Among 11 crystals of three elements, we want the one whose density lies within 0.2 g/cm³ of 5.0 g/cm³. We calculate the density for one candidate at a time with SevenNet-l3i5, using SevenNet. The candidates and their known mean atomic mass are listed below.

```
candidate         structure  mean atomic mass (u)
Mn2ZnPt              P4/mmm                    93
YIn2N3                 Immm                    60
Li2SO4               P2_1/c                    16
GaNi2Bi              Pmc2_1                    99
ZrTa2Si6               C222                    69
NaTaS3     cubic perovskite                    60
Zn2SeS                   Cm                    60
MgFe3O4               Pm-3m                    32
SrTiO3     cubic perovskite                    37
Ga2Fe3Co3              R-3m                    60
ScTiC2                 R-3m                    29
```

Earlier results for crystals of three elements show that those with a higher mean atomic mass mostly have a higher density. We use this to guide the choice of the next candidate.

We start with ZrTa2Si6. It gives 7.5 g/cm³. To bring the value down toward the target, we try a lower mean atomic mass. SrTiO3, at 37 u, gives 5.0 g/cm³. That meets the requirement, and this crystal is the one the search was after. The search took two runs.